**The density of crystals of space group Amm2 that contain oxygen and the search for a match**

The search covers 13 crystals of space group Amm2 that contain oxygen. The goal is a density of 7.372 g/cm³, within 0.200 g/cm³. One by one, candidates get a PET-OMat-S calculation in UPET 0.3.1.

Here are the candidates with their mean atomic mass, which is already known.

| candidate | mean atomic mass (u) |
|---|---|
| Hf2NbMoO8 | 56 |
| Mg2CrSeO8 | 26 |
| WSnO5 | 55 |
| ZnCdGe4O10 | 39 |
| MgZnSn4O10 | 45 |
| TaVSb2O10 | 45 |
| VSn2SbO6 | 51 |
| Hf3GeO8 | 61 |
| Hf3NbO8 | 63 |
| RbScHf2O6 | 58 |
| TaWO5 | 64 |
| SnPbO3 | 75 |
| TiCo2WO8 | 40 |

Among crystals of space group Amm2 that contain oxygen, a higher mean atomic mass mostly goes with a higher density, according to earlier results. The search uses this to pick the next candidate.

The first candidate is ZnCdGe4O10. Its density comes out at 5.539 g/cm³.

That falls short. Next is VSn2SbO6, whose mean atomic mass is higher at 51 u. The calculation yields 4.670 g/cm³.

The rule of thumb fails for VSn2SbO6. Its result lies further off. Clearly the mean atomic mass is not the only factor, so the search goes on. To bring the value up, we need a higher mean atomic mass. TaWO5 has 64 u and gives 7.423 g/cm³.

This is the crystal the search was looking for.